Which share of Si replaced by Ge gives PdPt2IrSi4 (Pm) a lattice parameter a of 5.5342 Å, allowing 0.0020 Å? The answer comes from calculations with PET-MAD-S 1.6, run in UPET. Runs can only be done at 0, 6.25, 12.5 and 25 %. Nothing in between is available.

A first run at 0 % gives a value of 5.5213 Å. Run 1 was at an end of the available range. The value was too low. The search continues on the one remaining side. Setting 6.25 % gives 5.5304 Å. Right direction, but too short a step. The run at 12.5 %, further on, yields 5.5395 Å. No available setting meets the tolerance. The neighbours 6.25 % and 12.5 % bracket 5.5342 Å, and of these 6.25 % comes closest at 5.5304 Å. Linear interpolation puts the target near 8.9 %.

The following table summarizes every run so far, in chronological order.

| share replaced (%) | a (Å) |
|---|---|
| 0 | 5.5213 |
| 6.25 | 5.5304 |
| 12.5 | 5.5395 |